### Matching a required density within crystals of the Cu3Au type

The search covers 12 crystals of the Cu3Au type. Target: a density of 18.7 g/cm³, tolerance 0.6 g/cm³. Each candidate is calculated separately with rev-vdW-DF2 in CP2K 2026.2.

Known mean atomic mass for all candidates:

| candidate | mean atomic mass (u) |
|---|---|
| Al3Rh | 46 |
| YSn3 | 111 |
| Mg3Zn | 35 |
| AlIr3 | 151 |
| LuMg3 | 62 |
| LuAl3 | 64 |
| Sc3Zn | 50 |
| Pt3Rh | 172 |
| ZnAg3 | 97 |
| CdPt3 | 174 |
| YPt3 | 169 |
| ZnPt3 | 163 |

The choice of candidate follows a trend seen in earlier results for crystals of the Cu3Au type. There, a higher mean atomic mass mostly comes with a higher density. AlIr3 is calculated first. Its density is 17.6 g/cm³. The last value is too low. Moving to a higher mean atomic mass, the next candidate is ZnPt3, with 163 u. It gives 18.0 g/cm³. The result is below the target, so the next candidate has a higher mean atomic mass: Pt3Rh, at 172 u. It gives 18.9 g/cm³. This is the crystal sought, and the search ends.